Tuning the density of Sc2Ga2InN5 (R-3m) by biaxial strain in the (0001) plane

The aim was to find the biaxial strain in the (0001) plane at which the density of Sc2Ga2InN5 (R-3m) came to 5.992 g/cm³, within 0.010 g/cm³. The runs used PBE in Quantum ESPRESSO. Only a fixed set of settings was available for the simulations: 0, +0.75, +1.5 and +2.25 %.

The initial run was made at 0 % and gave 6.205 g/cm³. The value so far was too high. Since stretching a crystal usually lowers its density, the next run used +1.5 %, which gave 6.062 g/cm³. A linear estimate from the last two runs put the target near +2.23 %, so the run was made at +2.25 %, the closest setting available. It gave 5.992 g/cm³. That settled it. The result lay within the tolerance, and three runs had been enough.